## The lattice parameter b of BaCaCu2O4 (Amm2) as a function of pressure

For BaCaCu2O4 (Amm2), we seek the pressure at which the lattice parameter b comes to 3.4462 Å within 0.0090 Å, using WC calculations in SIESTA 5.4.2. Calculations are available only at 0, 2, 4 and 8 GPa, so the answer must be chosen from these settings.

Starting at 0 GPa gives 3.6210 Å.

It is known that pressure usually shortens the lattice parameters. The present value is too high, so the search moves to 4 GPa and obtains 3.5254 Å.

A linear estimate places the target at about 7.3 GPa. At 8 GPa, the nearest available setting, the result is 3.4440 Å.

The target of 3.4462 Å is thereby reached within the tolerance, after three runs in total.